Task: find which of 11 crystals that contain lithium has an elastic constant C11 of 48.97 GPa, within 4.00 GPa. Elastic constant C11 is calculated one candidate at a time with MACE-MPA-0 in MACE 0.3.16. The candidates and their mean nearest-neighbour distances, from earlier calculations:

| candidate | mean nearest-neighbour distance (Å) |
|---|---|
| LiInSe (P4/mmm) | 2.71 |
| NaLi2CuO2 (I4mm) | 1.95 |
| Na3LiCl4 (P-43m) | 2.55 |
| LiTbSn (half-Heusler) | 2.86 |
| Na3LiBr4 (P-43m) | 2.70 |
| LiTa2AgSe6 (R3) | 2.53 |
| NaLi2Pb (Heusler) | 3.06 |
| Li8RhO6 (P6_3cm) | 1.94 |
| Li6SeC (P-6m2) | 2.23 |
| LiAgB2Se4 (I-4) | 2.23 |
| LiAlPb2O6 (P-31m) | 2.04 |

For crystals that contain lithium, earlier results link a larger mean nearest-neighbour distance to a lower elastic constant C11 in most cases. This trend guides which candidate comes next.

The first candidate is LiTbSn, with an elastic constant C11 of 84.32 GPa. To bring the value down, NaLi2Pb (mean nearest-neighbour distance 3.06 Å, so larger) is tried: 47.03 GPa. This is close enough to 48.97 GPa. The crystal sought has been found after two runs.